Which pressure gives Zr2HfGeO8 (P-4m2) a lattice parameter c of 10.34 Å? A deviation of up to 0.02 Å is accepted. The lattice parameter c is calculated with PBEsol in VASP. Calculations can be done for 0, 4, 8, 12 and 16 GPa and for no other setting.

Start at 0 GPa. This gives 10.51 Å. Current value: too high. Because pressure usually shortens the lattice parameters, we move to 4 GPa. Result: 10.39 Å. That is closer, yet still short of the target. So we continue to 8 GPa and get 10.30 Å. The search ends without a match. The target, 10.34 Å, lies between the results for 4 GPa and 8 GPa, and both miss the tolerance. Closest: 8 GPa, giving 10.30 Å. Linear interpolation puts the target near 6.2 GPa.

All runs described above appear below, in order.

| pressure (GPa) | c (Å) |
|---|---|
| 0 | 10.51 |
| 4 | 10.39 |
| 8 | 10.30 |